Biaxial strain in the (001) plane as a control on the volume per atom of Si3C5 (P-43m)

I now ask what biaxial strain in the (001) plane brings the volume per atom of Si3C5 (P-43m) to 8.85 Å³, allowing a tolerance of 0.01 Å³. To find out, I carried out a series of WC calculations in GPAW. Calculations are available only at the following settings: -2.25, -1.5, -0.75 and 0 %.

At 0 %, the starting point, the result is 9.15 Å³. The value so far is too high. Since stretching a crystal usually gives it more volume, I move to -0.75 %, which gives 9.05 Å³.

On a linear estimate from the last two runs, the target lies at about -2.25 %. The next run was therefore at -2.25 %, which is as close as the settings allow, and it gives 8.86 Å³. The result falls within the tolerance, and three runs were enough to reach it.